Sought: the biaxial strain in the (110) plane that gives Na3BrCl2 (I4/mmm) a volume per atom of 24.07 Å³ ± 0.06 Å³. Method: PBEsol. Program: VASP. Calculations are available only at 0, +1, +2 and +3 %.

Starting at 0 %, the value obtained is 23.29 Å³.

The result is too low. The next setting, +2 %, was taken on the side indicated by the fact that stretching a crystal usually gives it more volume. It gave 24.04 Å³.

This is within the tolerance of the target, and the search ends.